Which of 11 crystals of three elements has a minimum optical phonon frequency of 31 cm⁻¹, within 5 cm⁻¹? Calculations with PET-OMat-S in UPET 0.3.1 are run for one candidate at a time. The table below lists the bulk modulus for each candidate. These values come from earlier calculations.

```
candidate              bulk modulus (GPa)
Al5Co4Pt (P4/mmm)                   177.2
ThPtPb (P-62m)                      106.8
Be4CdSe5 (I-4m2)                     65.5
TaInPt (half-Heusler)               156.2
Zn2HgTe3 (I-4m2)                     39.0
CsRbAu2 (P4/mmm)                     11.2
MnFe2Co (P3m1)                      124.9
HfTi3N2 (Amm2)                      191.7
MgHgS2 (P3m1)                        52.9
InCoCu2 (P4mm)                      121.4
TaAl10Re (P312)                     119.5
```

The choice among candidates rests on a trend seen earlier for crystals of three elements. There, a higher minimum optical phonon frequency mostly accompanies a higher bulk modulus. First, TaAl10Re is examined. Its minimum optical phonon frequency is 111 cm⁻¹. This result is too high. A crystal with a lower bulk modulus is taken next. This is CsRbAu2, with a bulk modulus of 11.2 GPa, and it gives 33 cm⁻¹. This crystal is therefore the one sought, and the search ends.